At which pressure does the lattice parameter a of Lu2Bi2AsCl (P3m1) come to 3.820 Å, to within 0.006 Å? Calculations with r2SCAN+D3(BJ) in the unnamed plane-wave code are used to answer this. Calculations are available only at the following settings: 0, 1, 2, 3 and 4 GPa.

Starting at 0 GPa, the value obtained is 3.858 Å. So far the result is too high. It is known that pressure usually shortens the lattice parameters. The search therefore moves to 1 GPa, which yields 3.820 Å. The deviation from the target is within the tolerance, and the search stops here.